## Finding a crystal with a chosen longitudinal speed of sound among crystals that contain zinc

The task is to find, among 10 crystals that contain zinc, one whose longitudinal speed of sound is 5.55 km/s to within 0.08 km/s. Each candidate is calculated in turn with PBE in VASP 6.6.1. Earlier calculations give the mean nearest-neighbour distance of each candidate, listed in the table below.

```
candidate	structure	mean nearest-neighbour distance (Å)
CaZn3O4	Amm2	2.0244
Zn2CdTeS2	Imm2	2.4708
ZnPtSn2	P-3m1	2.7008
Li4Zn4AsP3	P-43m	2.5055
MgZn2CdTe4	P3m1	2.7247
ZnCdSeS	P3m1	2.4866
Li4ZnCd3As4	P-43m	2.6723
ZnSnPF	P4/mmm	2.3841
ZnAlAu	half-Heusler	2.6318
Zn2TeS	R3m	2.4413
```

For crystals that contain zinc, earlier results suggest that the longitudinal speed of sound tends to be lower when the mean nearest-neighbour distance is larger. We let this guide the search. A calculation for MgZn2CdTe4 comes first and yields 3.43 km/s. Too low. We therefore choose CaZn3O4, whose mean nearest-neighbour distance is smaller (2.0244 Å), and find 5.55 km/s. We have found the crystal we were looking for, which ends the search.